### Finding the share of In replaced by Ga that gives InAs (zinc blende) a target Debye temperature

This page tracks a search for the share of In replaced by Ga that brings the Debye temperature of InAs (zinc blende) to 244 K within 3 K, with each run done in UPET at the PET-OMAD-S level. The settings open to us are 0, 25, 50, 75 and 100 %, and no runs are possible in between.

Starting from 75 %, the result is 282 K. The value is too high, and one run cannot show which direction helps, so we add a run at 100 %, giving 311 K. A straight line through the last two runs reaches the target at about 42 %. The nearest available setting is 50 %, and it gives 260 K. A linear estimate based on the last two runs suggests about 34 %, so the next run is at 25 %, which comes out at 245 K. The result is within the tolerance, which completes the search after four runs.